Finding the pressure that gives Ti2NbMo3N6 (P3m1) a chosen volume per atom

We look for the pressure at which Ti2NbMo3N6 (P3m1) has a volume per atom of 9.82 Å³, within 0.01 Å³, using PBE in the unnamed plane-wave code. We can run the calculations at 0, 2.5, 5 and 7.5 GPa, and at no other settings.

Our first run is at 0 GPa. It yields 10.05 Å³.

Because pressure lowers the volume per atom, a value that is too high calls for 2.5 GPa next. This run gives 9.97 Å³.

A linear estimate from the last two runs puts the target near 7.2 GPa. We run at 7.5 GPa, the closest setting available, and get 9.82 Å³.

The result lies within the tolerance, and the search is done after three runs.